This search concerns Sc5AlInN7 (Cm). We want its mean nearest-neighbour distance to come to 2.1609 Å, within 0.0020 Å, by choosing the biaxial strain in the (001) plane. Each setting is calculated with PET-OMat-S in UPET. The calculations can be done only at -2.4, -1.6, -0.8 and 0 %.

The first run is at 0 %. It gives 2.1982 Å. Our value is too high. It is known that stretching a crystal usually moves its atoms apart. This points to −0.8 % as the next setting. With −0.8 %, the value is 2.1875 Å. A linear estimate from the last two runs points to about −2.79 %. We take the nearest setting, −2.4 %. The result is 2.1618 Å. The result agrees with 2.1609 Å within the tolerance. The search ends after three runs.

Here are all of these runs in one table. The first row is the earliest run.

```json
[
  {"strain (%)": 0, "mean nearest-neighbour distance (Å)": 2.1982},
  {"strain (%)": -0.8, "mean nearest-neighbour distance (Å)": 2.1875},
  {"strain (%)": -2.4, "mean nearest-neighbour distance (Å)": 2.1618}
]
```